The aim is to find the biaxial strain in the (001) plane at which Ba2TiSnO6 (P4/mmm) has a density of 6.89 g/cm³, within 0.01 g/cm³. The density is calculated with LDA in SIESTA 5.4.2. The settings at which a run can be performed are -2.25, -1.5, -0.75 and 0 %, and no intermediate values are available.

A first calculation at -2.25 % gives 7.04 g/cm³. So far the result is too high. It is known that stretching a crystal usually lowers its density. The next setting is therefore -1.5 %, and it yields 6.96 g/cm³. By a linear estimate through the last two points, the target lies at about -0.84 %. The next run uses -0.75 % and yields 6.89 g/cm³. This is within the tolerance of the target, and the search stops after three runs.

For reference, the runs described above are listed below in order of execution.

\begin{tabular}{lr}
\hline
strain (\%) & density (g/cm³) \\
\hline
-2.25 & 7.04 \\
-1.5 & 6.96 \\
-0.75 & 6.89 \\
\hline
\end{tabular}